## The longitudinal speed of sound of crystals that contain carbon: selection of a crystal with the wanted value

Among 12 crystals that contain carbon, one with a longitudinal speed of sound of 5.617 km/s within 0.100 km/s is searched for. Each candidate is calculated in turn with MACE-MPA-0 using MACE 0.3.16.

Values of volume per atom already calculated for the candidates are collected in the following table.

<table>
<tr><th>candidate</th><th>structure</th><th>volume per atom (Å³)</th></tr>
<tr><td>Ta7WSi2C6</td><td>Cm</td><td>12.6</td></tr>
<tr><td>V3CN2</td><td>Amm2</td><td>9.6</td></tr>
<tr><td>Ta3SiC4</td><td>P-43m</td><td>12.9</td></tr>
<tr><td>Zr2RuC</td><td>P6_3/mmc</td><td>15.7</td></tr>
<tr><td>Ti2Cr2CN3</td><td>Cmm2</td><td>8.8</td></tr>
<tr><td>MgNi3C</td><td>Pm-3m</td><td>11.1</td></tr>
<tr><td>HfVCN</td><td>R3m</td><td>10.5</td></tr>
<tr><td>Zr4C3N</td><td>Pm-3m</td><td>12.9</td></tr>
<tr><td>NbAlC2</td><td>P4/mmm</td><td>11.0</td></tr>
<tr><td>PtSi5SnC5</td><td>P3m1</td><td>12.6</td></tr>
<tr><td>HfTaC2</td><td>P-6m2</td><td>13.7</td></tr>
<tr><td>ZrHfSiC</td><td>Pmc2_1</td><td>14.4</td></tr>
</table>

Among crystals that contain carbon, a larger volume per atom has mostly been found together with a lower longitudinal speed of sound in earlier calculations, and the search is guided accordingly.

First, ZrHfSiC is calculated. Its longitudinal speed of sound is 5.460 km/s. Since the value is too low, HfTaC2 is calculated next for its smaller volume per atom of 13.7 Å³. The result is 5.567 km/s. The search among the crystals ends here, since this one fulfils the condition.